**IrW (Pmma): finding the thickness of a film with (001) faces that gives a wanted mean nearest-neighbour distance**

This entry tracks a search for the thickness of a film with (001) faces that brings the mean nearest-neighbour distance of IrW (Pmma) to 2.7100 Å, within 0.0030 Å, using PBE calculations in GPAW. Bear in mind that we can only look at 4.9, 9.7, 14.6 and 19.4 Å, since those are the settings for which runs can be done here.

The first run, at 19.4 Å, gives 2.7245 Å. The first run sat at one end of the available settings and its value came out too high. That leaves only the settings on one side, so the next run uses 14.6 Å, which gives 2.7199 Å. The direction was right, but the step fell short. The next run, at 9.7 Å, gives 2.7083 Å. That meets the target within the tolerance, which ends the search after three runs.

The following table gathers the runs described above, listed in the sequence in which they were made.

| thickness (Å) | mean nearest-neighbour distance (Å) |
|---|---|
| 19.4 | 2.7245 |
| 14.6 | 2.7199 |
| 9.7 | 2.7083 |